We looked for the share of Nb replaced by V at which the mean nearest-neighbour distance of TaNbN (Cm) comes to 2.078 Å, give or take 0.006 Å. All runs were done with r2SCAN in VASP. Keep in mind that results exist only at 0, 33.3, 66.7 and 100 %.

We start at 0 %, which gives 2.152 Å. An extreme setting was tried first. The value there is too high. Only one direction is left open. Setting 66.7 % is run next. It yields 2.074 Å.

This is close enough to the target of 2.078 Å, and the search ends after two runs. Between the runs, an interpolated estimate for exactly 2.078 Å is about 63.3 %.